The target is a minimum direct gap of 2.54 eV for HfZn2SnO6 (R3), with a tolerance of 0.01 eV. The setting varied is the biaxial strain in the (11-20) plane. Each run uses PBEsol in GPAW 26.7.0. Runs were possible only at the settings -2.4, -1.2, 0, +1.2 and +2.4 %.

The starting point is 0 %. It gives 2.66 eV. The value exceeds the target. A second run at −1.2 % is needed to find the direction. It yields 2.70 eV. The last two runs suggest, on a straight line, a setting of about +3.6 %. The closest available choice is +2.4 %, which gives 2.42 eV. By a linear estimate, the target lies at roughly +0.9 %. The run is made at +1.2 %, the nearest available setting. It returns 2.54 eV. The result falls within the tolerance. In total, the search took four runs.